A search of crystals of space group I4/mmm that contain palladium for a given entropy at 298 K

The question in this section is which of 14 crystals of space group I4/mmm that contain palladium has an entropy at 298 K of 33.98 J/(K·mol of atoms), to within 0.50 J/(K·mol of atoms). The entropy at 298 K was calculated one candidate at a time with PBEsol in VASP 6.6.1. Earlier calculations give the volume per atom for every candidate, as shown in the following table.

| candidate | volume per atom (Å³) |
|---|---|
| AuPdSn | 18.50 |
| InPd3 | 15.66 |
| BePd2 | 12.14 |
| SrPd2Si2 | 18.12 |
| CaPd2P2 | 16.30 |
| HfPd2 | 16.41 |
| TlPd3 | 16.11 |
| SrPd2As2 | 19.44 |
| ZrPd2Si2 | 15.56 |
| LuPd2Si2 | 16.25 |
| NbPd3 | 14.95 |
| ZrPd2 | 16.75 |
| SrPd2P2 | 17.16 |
| CaPd2Ge2 | 18.39 |

Among crystals of space group I4/mmm that contain palladium, previous results show that the entropy at 298 K is mostly higher where the volume per atom is larger, so the choice was guided by the volume per atom.

The calculation for TlPd3, the first candidate, gives 40.45 J/(K·mol of atoms).

Since the result is too high, I moved to NbPd3, whose volume per atom is smaller at 14.95 Å³, and this gives 33.88 J/(K·mol of atoms).

With 33.88 J/(K·mol of atoms), NbPd3 is close enough to 33.98 J/(K·mol of atoms), and the search finished after two runs.